This search looked for a crystal among 11 phosphorus-doped crystals whose substitution energy came to 1.30 eV within 0.10 eV, calculating each candidate in turn with r2SCAN in VASP.

Before the search, the change in volume per atom of each candidate was known from earlier calculations. The values were these.

```
candidate   crystal structure                     defect  change in volume (%)
Si9Ge                     R3m  P-doped, cell of 30 atoms                  -0.7
Mg2Zn2Se3S               P3m1  P-doped, cell of 32 atoms                   0.6
PdAs2                    Pa-3  P-doped, cell of 24 atoms                  -0.9
Ca3CdO4                  Cmmm  P-doped, cell of 32 atoms                   4.8
Si3GeC2                    Cm  P-doped, cell of 24 atoms                  -0.1
CuAgS                    Pnma  P-doped, cell of 24 atoms                   1.8
AlSb              zinc blende  P-doped, cell of 32 atoms                  -2.3
MgHgSe2                   R3m  P-doped, cell of 28 atoms                  -0.9
TiNbC2                   R-3m  P-doped, cell of 28 atoms                   3.3
TiTaC2                   R-3m  P-doped, cell of 28 atoms                   3.3
TiSn3Se4S4                 Cm  P-doped, cell of 24 atoms                   4.8
```

Since earlier results for phosphorus-doped crystals had mostly paired a larger change in volume per atom with a higher substitution energy, this relation was used to pick the next candidate.

The first candidate was P-doped TiSn3Se4S4, with a substitution energy of 2.16 eV. Since the value was above the target, the search moved to a smaller change in volume per atom with P-doped TiNbC2, at 3.3 %, which gave 1.33 eV. This was the crystal that had been looked for, and the search ended.